Choice of the share of O replaced by S for a wanted Poisson's ratio in ZnO (zinc blende)

The task is set for ZnO (zinc blende). At which share of O replaced by S does its Poisson's ratio come to 0.357, within 0.003? Calculations with SevenNet-0 in SevenNet 0.13.0 are used to answer this. No settings other than 0, 25, 50, 75 and 100 % can be used for the runs.

A first run at 50 % gives 0.335. Too low a value is obtained. One run does not show the direction. A second run is therefore made at 0 %, with 0.373. From a linear estimate, the target is expected near 21 %. So 25 % is used, as the closest setting. The result is 0.356. The tolerance is met, so no further runs are needed.